On the share of In replaced by Ga required for a target volume per atom in LaInPt (P-62m)

Calculations with r2SCAN in VASP 6.6.1 serve to establish the share of In replaced by Ga at which LaInPt (P-62m) attains a volume per atom of 21.71 Å³, within 0.10 Å³. The available runs are restricted to the settings 0, 33.3, 66.7 and 100 %.

Starting at 66.7 %, the calculation returns 22.51 Å³.

This is above the target, and a single run does not show in which direction to move. A second run is therefore made at 0 %. It gives 24.00 Å³.

The last change went in the wrong direction. The next run is therefore placed on the other side, at 100 %, and gives 21.67 Å³.

This meets the target within the tolerance, and the search is concluded.

The runs described above are listed below in the order in which they were performed.

```
share replaced (%)	volume per atom (Å³)
66.7	22.51
0	24.00
100	21.67
```